Aim: find the pressure at which Ge (diamond) has a mean nearest-neighbour distance of 2.458 Å (tolerance 0.003 Å). Method: PET-OMAD-S, run in UPET 0.3.1. The available settings are 0, 1.5, 3, 4.5 and 6 GPa. No runs are possible between or beyond them.

At 6 GPa the result is 2.393 Å. 3 GPa next, because the value is too low and pressure usually brings the atoms closer together. Result: 2.421 Å.

A straight line through the last two runs reaches the target at about -1.0 GPa. Nearest available setting is 0 GPa, which gives 2.456 Å. Inside the tolerance, so search finished. Total: three runs.